Among 14 crystals of space group Immm that contain cobalt, one with a density of states near the Fermi level of 0.637 states/eV per atom, within 0.030 states/eV per atom, was sought. Each candidate was calculated in turn with PBEsol in GPAW. The following table lists the mean atomic mass of each candidate, which was known before any calculation.

```
candidate   mean atomic mass (u)
Co2MoB4                       37
Co2PtGe6                      83
CoNi2Ge6                      68
CoCuAg2Sn2                    96
AlCo2Ir                       84
Co2PdSi6                      44
CoPd2Si6                      49
CoIr2                        148
Sc3CoC4                       30
Fe3Co                         57
AlCo2Rh                       62
Co4Rh                         68
Co2NiCu2                      61
Co4Ni                         59
```

Among crystals of space group Immm that contain cobalt, a higher mean atomic mass mostly went with a higher density of states near the Fermi level in earlier results, and the search made use of this.

The search began with Sc3CoC4, whose density of states near the Fermi level came out as 0.381 states/eV per atom. Since the value was too low, CoPd2Si6 was calculated next, as its mean atomic mass of 49 u was higher. The result was 0.197 states/eV per atom. Against expectation from the mean atomic mass, the result for CoPd2Si6 moved away from the target. The search continued with other candidates. Being too low, this pointed to a crystal with a higher mean atomic mass. The choice was AlCo2Ir, with 84 u, and it gave 1.027 states/eV per atom. Being too high, this pointed to a crystal with a lower mean atomic mass. The choice was Co4Ni, with 59 u, and it gave 1.090 states/eV per atom. Contrary to the rule of thumb, Co4Ni took the value further from the target. The mean atomic mass alone did not decide the outcome, and the search went on. Being too high, this pointed to a crystal with a lower mean atomic mass. The choice was Fe3Co, with 57 u, and it gave 0.636 states/eV per atom. After five runs, Fe3Co gave 0.636 states/eV per atom, which met the target.